The search looks among 10 crystals of space group P3m1 for one with a volume per atom of 33.70 Å³, to within 0.60 Å³. Candidates are calculated one after the other with LDA in CP2K 2026.2.

Below, each candidate is listed with its mean atomic mass, which is known beforehand.

```
candidate	mean atomic mass (u)
Cd2HgTe3	134.70
Al3Ga3SbAs5	65.54
Al2InP2N	40.79
Mo4SeS	82.47
GaInN2	53.14
In8Se7S	93.96
NiTeSe	88.42
Ge11Sn5	87.03
Al4AsN3	28.11
Ga2InBiN2	81.88
```

Earlier results for crystals of space group P3m1 show that those with a higher mean atomic mass mostly have a larger volume per atom. This guides the choice of the next candidate.

The first candidate is NiTeSe, with a volume per atom of 19.16 Å³.

Too low, so Cd2HgTe3 is tried next, with a higher mean atomic mass of 134.70 u. Its result is 33.66 Å³.

This is the crystal the search was looking for, found after two runs.